## Worked example: the biaxial strain in the (001) plane at which SiPb2Se4 (P2_1/c) reaches a given strain normal to the plane

At what biaxial strain in the (001) plane does the strain normal to the plane of SiPb2Se4 (P2_1/c) reach 0.63 %, to within 0.10 %? We answer this with calculations using PET-OMAD-S in UPET. It should be borne in mind that the computations are limited to -1.5, -0.75, +0.75 and +1.5 %.

At −1.5 % the calculation gives 1.28 %. It is known that a crystal that is stretched in a plane usually gets thinner across it. With the present result too high, that points us towards −0.75 %, and the calculation there gives 0.62 %. This lies within the tolerance, so we are finished after two runs.